Calculations with PBE in GPAW are used to determine the strain along the line at right angles to a shortest lattice vector under uniaxial stress at which BiSbTe2Se (single layer) has a minimum direct gap of 0.89 eV, to within 0.01 eV. It should be kept in mind that the calculations were restricted to 0, +0.8, +1.6 and +3.2 %.

The search opens with a run at 0 %, which gives 1.04 eV. Starting from an end setting, the search obtained a value above the target, so only settings on the opposite side remain under consideration. Of these, +0.8 % is taken next and gives 1.02 eV.

That moved toward the target without reaching it. Continuing in the same direction to +3.2 % gives 0.89 eV. The value falls within the tolerance, and the search stops here, having used three runs.